Among 11 crystals of space group I-42m that contain arsenic, one with an elastic constant C33 of 79 GPa, within 1 GPa, is sought. Calculations with PET-OMAD-S in UPET are run one candidate at a time.

For each candidate, earlier calculations provide the mean nearest-neighbour distance. These values are given in the table.

| candidate | mean nearest-neighbour distance (Å) |
|---|---|
| In4As3P | 2.5865 |
| AlIn3As4 | 2.5306 |
| In4SbAs3 | 2.6614 |
| Ga4AsP3 | 2.3651 |
| Ga4SbAs3 | 2.4778 |
| Al4SbAs2P | 2.4342 |
| Al4AsP3 | 2.3789 |
| Al4Sb3As | 2.5515 |
| In4SbAsP2 | 2.6085 |
| GaAl3As4 | 2.4580 |
| Al4As3P | 2.4091 |

We choose candidates using a trend in earlier results for crystals of space group I-42m that contain arsenic. In these, the elastic constant C33 is mostly lower when the mean nearest-neighbour distance is larger.

First, Al4Sb3As is calculated. The result is 81 GPa. This is too high, so the next candidate has a larger mean nearest-neighbour distance: In4As3P, with 2.5865 Å. It gives 78 GPa. This matches the target of 79 GPa. The search stops with this crystal.